Which of 11 crystals that contain selenium has a minimum direct gap of 2.40 eV, within 0.04 eV? I calculate the minimum direct gap with RPBE+D3 in VASP, one candidate at a time.

For each candidate, the mean nearest-neighbour distance is available from earlier calculations:

| candidate | structure | mean nearest-neighbour distance (Å) |
|---|---|---|
| Ga2TeSe | R3m | 2.525 |
| BiSbTeSe2 | R3m | 2.925 |
| BiSbTe2Se | R3m | 3.001 |
| MgZn2CdSe4 | Pm | 2.503 |
| KLiH2Se2 | P-4m2 | 2.032 |
| Al2TeSe | R3m | 2.562 |
| In2SeS | Pmn2_1 | 2.605 |
| ZnSe | zinc blende | 2.461 |
| Cd3HgSe4 | P-43m | 2.672 |
| Mg2Zn4Te3Se3 | P3m1 | 2.550 |
| CdSe | wurtzite | 2.667 |

In earlier results for crystals that contain selenium, the minimum direct gap mostly falls as the mean nearest-neighbour distance rises, so a larger mean nearest-neighbour distance points to a smaller minimum direct gap. I picked candidates on that basis. In2SeS comes first, and its minimum direct gap is 1.46 eV. Since the value is below the target, I choose KLiH2Se2, whose mean nearest-neighbour distance is smaller at 2.032 Å. Its result is 2.41 eV. This is the crystal I was looking for.